We look among 10 crystals that contain aluminium for a density of 4.609 g/cm³, within 0.100 g/cm³. The density is computed for a single candidate at a time, using PET-OMat-S in UPET. One property is known from the start: the mean atomic mass. The table lists it for every candidate.

| candidate | structure | mean atomic mass (u) |
|---|---|---|
| AlN | P6_3/mmc | 20.5 |
| Ti3AlC2 | P6_3/mmc | 32.4 |
| Ti2AlGaO6 | R3 | 28.8 |
| Al3Ga2In3P3N5 | Cm | 45.5 |
| MgAl2S4 | spinel | 29.5 |
| Al3CoNiIr | P4mm | 65.1 |
| Cr4AlCuS8 | F-43m | 39.6 |
| AlB3P4 | P-43m | 22.9 |
| ScAl3N4 | P-43m | 22.7 |
| LaScAlN3 | I4mm | 42.1 |

Earlier results for crystals that contain aluminium show a pattern. Those with a higher mean atomic mass mostly have a higher density. This guides the choice of the next candidate.

1. First up is ScAl3N4, with a density of 3.250 g/cm³.
2. That falls short. Next is Ti3AlC2, whose mean atomic mass is higher at 32.4 u. The calculation yields 4.216 g/cm³.
3. A linear estimate puts the ideal mean atomic mass at about 36.3 u. Among those left, Cr4AlCuS8 is nearest with 39.6 u. It gives 3.739 g/cm³.
4. Cr4AlCuS8 breaks the rule of thumb. Its result is further from the target. Other things besides the mean atomic mass matter. The search continues. To bring the value up, we need a higher mean atomic mass. Al3Ga2In3P3N5 has 45.5 u and gives 4.678 g/cm³.

That is close enough to 4.609 g/cm³. The search among the crystals ends here.